**Ir (hcp) and its density of states near the Fermi level: a scan of biaxial strain in the (11-20) plane**

Runs with r2SCAN in the unnamed plane-wave code are used to determine the biaxial strain in the (11-20) plane at which Ir (hcp) has a density of states near the Fermi level of 1.20 states/eV per atom, within 0.01 states/eV per atom. Calculations are available only at 0, +1.2, +2.4 and +3.6 %.

The search begins at 0 %, which gives 1.13 states/eV per atom.
A value below the target from the first run, taken at an end of the range, leaves only one direction open. Next in that direction is +1.2 %, with a result of 1.16 states/eV per atom.
A straight line through the last two runs reaches the target at about +2.8 %. The nearest available setting is +2.4 %, which gives 1.20 states/eV per atom.
That is close enough to the target of 1.20 states/eV per atom, and the search stops after three runs.